### The hunt for a set electron affinity among films with (110) faces that contain tellurium

Calculations with PBE0@PBE in GPAW 26.7.0 are made one candidate at a time, to find which of 11 films with (110) faces that contain tellurium has an electron affinity of 2.6 eV, within 0.1 eV. The structures themselves come from an earlier relaxation with PBEsol. The table below lists the band gap of each candidate, taken from earlier calculations.

```
candidate         crystal structure                     film  band gap (eV)
ZnTe(110)               zinc blende                    8.6 Å          3.451
BaTe(110)                         –  10 Å, Ba at the surface          2.978
PbTe(110)                 rock salt                   13.6 Å          1.798
Zn2TeSe(110)                      –   8 Å, Te at the surface          3.275
SiTe2(110)                    I-42d                   11.1 Å          2.287
ZnCdTe2(110)                  I-42d                    8.9 Å          3.077
MgCdTe2(110)                  I-42d                   11.4 Å          3.328
CdTe(110)               zinc blende                   11.5 Å          2.728
Ge2SnPb3Te6(110)                  –  10 Å, Ge at the surface          1.342
BaSrTe2(110)                      –  10 Å, Sr at the surface          3.121
In2TeS(110)                  Pmn2_1                    7.8 Å          1.919
```

Among films with (110) faces that contain tellurium, a larger band gap has mostly gone together with a smaller electron affinity in earlier results, and that pattern guides the search.

The search starts with ZnCdTe2(110), which gives 3.0 eV. Since the value is above the target, ZnTe(110) follows, its band gap of 3.451 eV being larger. It returns 2.6 eV. This is the crystal the search was looking for, found after two runs.